Calculations with PET-MAD-S 1.6 in UPET 0.3.1 are carried out at several values of the biaxial strain in the (100) plane until the volume per atom of Ni2Ge (Pnma) lies within 0.006 Å³ of 11.518 Å³. Runs can be performed only at -1, -0.5, 0, +0.5 and +1 %.

A first run at 0 % gives 11.543 Å³.

It is known that stretching a crystal usually gives it more volume. With the current value too high, the appropriate next setting is therefore -0.5 %, giving 11.518 Å³.

This falls within the tolerance of the target, so the search ends.